Calculations with optB88-vdW in SIESTA serve to find the pressure that brings the band gap of NaLaTi2O6 (I-42m) to 2.20 eV, to within 0.01 eV. The crystal structures had been relaxed beforehand with PBEsol. Calculations are available only at 0, 2, 4 and 8 GPa, so the answer must be chosen from these settings.

In the first run, at 0 GPa, the value obtained is 2.11 eV. The opening run, at the outermost setting, returned a value that is too low. The remaining candidates all lie on one side of it, so 2 GPa follows, with a result of 2.14 eV. Moving on in the same direction to 8 GPa gives 2.20 eV, since the previous step had not gone far enough. The result is within the tolerance, which ends the search after three runs.

The table that follows gives each run in turn, from first to last.

```json
[
  {"pressure (GPa)": 0, "band gap (eV)": 2.11},
  {"pressure (GPa)": 2, "band gap (eV)": 2.14},
  {"pressure (GPa)": 8, "band gap (eV)": 2.20}
]
```